We search for the strain along [111] under uniaxial stress that brings the density of Cu (fcc) to 8.80 g/cm³, with a tolerance of 0.01 g/cm³. Each run uses PBE+rVV10L in VASP 6.6.1. The calculations can be set up for the following settings and no others: 0, +1, +2 and +3 %.

We start at +2 % and obtain 8.85 g/cm³. The value so far is too high. Since stretching a crystal usually lowers its density, the next run uses +3 %. It gives 8.80 g/cm³. This falls within the tolerance. The search is complete after two runs.